Which of 11 crystals of three elements has an effective electron mass of 0.364 mₑ, within 0.030 mₑ? We calculate the effective electron mass with LAK in VASP 6.6.1, one candidate at a time. The atomic positions and cell shapes had already been relaxed with r2SCAN+D3(BJ), not with the method used for these calculations.

The following table collects the band gap of the candidates, as obtained in earlier calculations.

\begin{tabular}{lr}
\hline
candidate & band gap (eV) \\
\hline
Sn3Se4S2 (P3m1) & 1.2 \\
Sb2Te2Se (P-1) & 0.3 \\
GaInSe2 (R3m) & 1.3 \\
GeSeS (P3m1) & 0.6 \\
MgSn5O6 (P4mm) & 0.6 \\
ScAlCl6 (R3) & 4.4 \\
Hf2TiS6 (C2/m) & 0.9 \\
CaPbF4 (P4/nmm) & 4.5 \\
BaPbF4 (P4/nmm) & 4.7 \\
ZnSn3O4 (Pmm2) & 0.6 \\
MgSnO2 (Imma) & 1.9 \\
\hline
\end{tabular}

We can use a trend from earlier results for crystals of three elements: those with a larger band gap mostly show a larger effective electron mass.

We start with ScAlCl6, which gives 2.348 mₑ. This is too high, so we move to a crystal with a smaller band gap: Sb2Te2Se, with 0.3 eV. It gives 0.130 mₑ. This is too low, so we move to a crystal with a larger band gap: Hf2TiS6, with 0.9 eV. It gives 0.809 mₑ. The value is too high. GeSeS, whose band gap is smaller at 0.6 eV, comes next and gives 0.343 mₑ. With this result inside the tolerance, the search stops here, after four runs.